Finding the share of Se replaced by Te at which Zn5Se2S3 (C2) reaches a target band gap

The band gap of Zn5Se2S3 (C2) depends on the share of Se replaced by Te. Using r2SCAN in the unnamed plane-wave code, we search for the setting that brings it to 2.396 eV, within 0.010 eV. Structural relaxation was carried out beforehand, with PBEsol. Each run must use one of the following settings: 0, 25, 50, 75 and 100 %.

At 50 %, the calculation yields 2.259 eV.

The value is below the target, and one run alone does not indicate the direction of change. A second run at 0 % gives 2.398 eV.

This agrees with the target of 2.396 eV within the tolerance, which concludes the search after two runs.

Exactly 2.396 eV would be expected at about 0.7 %, by interpolation between the runs.